Search over 14 crystals that contain scandium. Target effective electron mass: 0.921 mₑ within 0.030 mₑ. Each candidate is a separate PBEsol calculation in FLEUR MaX-R8.1. Structures come from an earlier relaxation with PBE. Known band gaps from earlier calculations, listed by candidate:

| candidate | band gap (eV) |
|---|---|
| Sc2GaN3 (Immm) | 0.80 |
| Sc4InN5 (Immm) | 0.55 |
| LuScAl2O6 (P-3m1) | 3.73 |
| Sc3Al3Ga2N8 (P3m1) | 2.56 |
| Sc2O3 (P-3m1) | 3.36 |
| LaScAl2O6 (R32) | 3.74 |
| Cs2KScH6 (Fm-3m) | 2.68 |
| Sc2AlGaN4 (P-1) | 0.97 |
| ScInN2 (P4/mmm) | 0.34 |
| ScCuS2 (P3m1) | 0.83 |
| ScGaN2 (P3m1) | 2.00 |
| Sc2AlInN4 (Pmmm) | 0.80 |
| Sc3InN4 (C2/m) | 0.94 |
| ScInO3 (P6_3/mmc) | 2.11 |

The search relies on earlier results for crystals that contain scandium. In these, the effective electron mass is mostly larger where the band gap is larger.

1. The search starts with Sc3Al3Ga2N8, which gives 0.289 mₑ.
2. That is too low. Next comes a crystal with a larger band gap: LaScAl2O6, at 3.74 eV. It gives 2.093 mₑ.
3. Linear estimate from the last two results: band gap of about 2.97 eV. Nearest remaining candidate: Cs2KScH6, 2.68 eV. Result: 0.764 mₑ.
4. The value is too low, so the search moves to a larger band gap. Sc2O3 has 3.36 eV, and its result is 0.924 mₑ.

This is the crystal the search was for. The search ends.